Using VASP with PBEsol, we search for the strain along [010] under uniaxial stress at which the volume per atom of YScTa2O8 (P2) equals 12.12 Å³, allowing 0.01 Å³. Runs can be performed at -1.6, -0.8, 0, +0.8 and +1.6 %, but not at any intermediate setting.

At +1.6 %, the first result is 12.18 Å³. Because stretching a crystal usually gives it more volume, a value that is too high points toward +0.8 %. That run gives 12.13 Å³. This matches the target of 12.12 Å³ within the tolerance, so the search ends.